Adjusting strain along [100] under uniaxial stress to reach a target mean nearest-neighbour distance for Sr2HfTiO6 (P4/mmm)

Using Quantum ESPRESSO with PBEsol, we determined which strain along [100] under uniaxial stress brings the mean nearest-neighbour distance of Sr2HfTiO6 (P4/mmm) to 2.1292 Å, allowing a deviation of 0.0004 Å. Runs are available at -1, -0.5, 0, +0.5 and +1 % and at no other settings.

At 0 %, the calculated value is 2.1372 Å. Given that stretching a crystal usually moves its atoms apart, and that the value found so far is too high, the search continues at -0.5 %. The result there is 2.1332 Å. From the last two runs, a linear estimate puts the target at approximately -1.00 %. At -1 %, the closest available setting, the value is 2.1293 Å. As this falls within the tolerance, the search stops, having taken three runs in total.

The runs discussed in this section are tabulated below in order of execution.

\begin{tabular}{lr}
\hline
strain (\%) & mean nearest-neighbour distance (Å) \\
\hline
0 & 2.1372 \\
-0.5 & 2.1332 \\
-1 & 2.1293 \\
\hline
\end{tabular}